Which strain along [001] under uniaxial stress brings the minimum optical phonon frequency of TiAlIrRu (P4mm) to 147.6 cm⁻¹, within 0.5 cm⁻¹? Calculations with PBEsol in VASP 6.6.1 can answer this. The available settings are limited to -1.5, 0, +1.5 and +3 %, so the answer has to be taken from among these.

At 0 %, the calculation gives 145.4 cm⁻¹.

The value is below the target. Since one point does not indicate the direction, I tried -1.5 % next, which gave 147.4 cm⁻¹. This agrees with 147.6 cm⁻¹ within the tolerance, so no further runs are needed.